For Sr2ZrHfO6 (P4/mmm), the volume per atom is to be brought to 13.50 Å³, within 0.05 Å³, by varying the pressure. Calculations with r2SCAN in VASP supply the values. No setting other than 0, 4, 8 and 16 GPa is available for a run.

A first calculation at 0 GPa yields 14.07 Å³.

The current result is too high, and pressure lowers the volume per atom. This points to 8 GPa as the next setting. The run there gives 13.49 Å³. With the target at 13.50 Å³, the result falls within the tolerance. The search therefore stops.